**What pressure gives Cu2HgSiS4 (I-42m) the change in volume per atom we are after**

To find the pressure at which Cu2HgSiS4 (I-42m) has a change in volume per atom of -2.1 % (within 0.3 %), I did a series of PBEsol runs with VASP 6.6.1. Bear in mind that the only settings available for runs are 2, 4, 6 and 8 GPa.

A first calculation at 8 GPa came out at -7.5 %. The first run used a setting at one end of the range, and its result was too low. That leaves only the settings on one side, so I tried 4 GPa next, which gave -4.2 %.

A straight line through the last two runs reaches the target at about 1.5 GPa. The nearest available setting is 2 GPa, which gave -2.2 %. That falls within the tolerance, so no further runs were needed.